We search for the biaxial strain in the (0001) plane that brings the density of ZrWSeS3 (P3m1) to 5.90 g/cm³ within 0.02 g/cm³, using r2SCAN+D3(BJ) in VASP. We can run calculations only at -2.4, -1.2, 0, +1.2 and +2.4 %.

Starting at 0 %, the result is 6.02 g/cm³. The current result is too high, and stretching a crystal usually lowers its density. The search therefore tries +1.2 % next and obtains 5.91 g/cm³. This is close enough to 5.90 g/cm³ to meet the tolerance, so no further runs follow.